The question is which of 9 crystals of space group P4/mmm reaches a formation energy of −0.6931 eV/atom, to within 0.1000 eV/atom. Each candidate is calculated in turn using r2SCAN in VASP 6.6.1.

Each candidate's mean atomic mass is known in advance and is given in the following table.

```
candidate	mean atomic mass (u)
HfNbW2Mo4	128
FeRuSi4	45
ScInP2	55
Sr2SO	56
GaIrRe6	172
Ba2NbInO6	58
RbAlF4	31
AgPd2Sn	110
Sr2LiAuO4	55
```

For crystals of space group P4/mmm, earlier results show that a higher mean atomic mass mostly goes with a higher formation energy, and the choice of candidates followed this trend. The first candidate is RbAlF4, and its formation energy comes out as −3.6756 eV/atom. Too low, so a crystal with a higher mean atomic mass is tried: HfNbW2Mo4, at 128 u, which gives −0.0888 eV/atom. A straight line through the last two results suggests a mean atomic mass near 112 u. Of those remaining, AgPd2Sn (110 u) is closest, and it gives −0.3099 eV/atom. The value lies above the target. The next candidate, Ba2NbInO6, has a lower mean atomic mass of 58 u and gives −2.8862 eV/atom. To reach the target of −0.6931 eV/atom, the search rule and the values obtained so far call for a mean atomic mass in the range 58 u to 110 u. The untried candidates all lie outside this range, and for this reason no further runs were made. The best result remains that of AgPd2Sn, −0.3099 eV/atom.